The aim is to find, among 9 crystals that contain cadmium, one with a band gap of 0.67 eV (tolerance 0.10 eV). Each candidate is calculated in turn with LDA in GPAW 26.7.0. Relaxation of the structures was done earlier with PBEsol.

Candidates and their mean atomic mass, known beforehand:

| candidate | mean atomic mass (u) |
|---|---|
| MgZn8CdSe10 (Pm) | 72 |
| Sc4CdPb (P-6m2) | 83 |
| ZnCdSeS (Pm) | 72 |
| CdHgS2 (Cm) | 94 |
| MgCd2C3N6 (C2/m) | 31 |
| HfCdSi2O7 (C2) | 42 |
| Zn4CdSe5 (R3m) | 77 |
| CdPbTeSe (R3m) | 132 |
| SrCdAs2O7 (P-1) | 42 |

Among crystals that contain cadmium, a higher mean atomic mass has mostly gone with a smaller band gap in earlier results. The choice follows this. We start with ZnCdSeS, which gives 0.80 eV. Too high. Next is Zn4CdSe5, with the higher mean atomic mass of 77 u, giving 0.67 eV. That matches 0.67 eV within tolerance, and this crystal is the one looked for, found after two runs.